## Searching crystals of space group P6_3/mmc that contain sulfur for a target elastic constant C11

Using PBEsol in VASP 6.6.1, the elastic constant C11 is calculated candidate by candidate until one of the 9 crystals of space group P6_3/mmc that contain sulfur comes within 6.0 GPa of 118.1 GPa. Earlier calculations give the formation energy for every candidate, as listed here.

\begin{tabular}{lr}
\hline
candidate & formation energy (eV/atom) \\
\hline
Nb2SN & -1.075 \\
KNbS2 & -1.284 \\
NaLiS & -1.175 \\
KLiS & -1.199 \\
CsLiS & -1.162 \\
AlInS3 & -0.762 \\
AlAuS2 & -0.743 \\
Ga2CS & 0.261 \\
Nb2SiS & -0.620 \\
\hline
\end{tabular}

For crystals of space group P6_3/mmc that contain sulfur, earlier results suggest that the elastic constant C11 is mostly higher where the formation energy is higher. Candidates are chosen with this in mind.

1. The first candidate is KLiS, and its elastic constant C11 comes out as 67.8 GPa.
2. Since the value is below the target, a candidate with a higher formation energy is chosen: AlInS3, at -0.762 eV/atom. Its result is 121.3 GPa.

The search ends here, since this crystal meets the target of 118.1 GPa.